Using VASP 6.6.1 with SCAN, we determine the biaxial strain in the (001) plane at which the minimum direct gap of SiGe3O8 (Cmmm) comes to 2.74 eV, allowing a tolerance of 0.01 eV. All structures used here were relaxed beforehand with PBEsol. Runs are limited to 0, +1, +2 and +3 %, and no intermediate settings are available.

The first run, at 0 %, gives 2.85 eV. A value that is too high at the outermost setting leaves only one direction for the search. The next run therefore used +2 %, and the value obtained was 2.65 eV. From the last two runs, a linear estimate puts the target at roughly +1.1 %. The run at +1 %, the nearest available setting, gives 2.74 eV. This agrees with the target of 2.74 eV within the tolerance, and the search ends after three runs.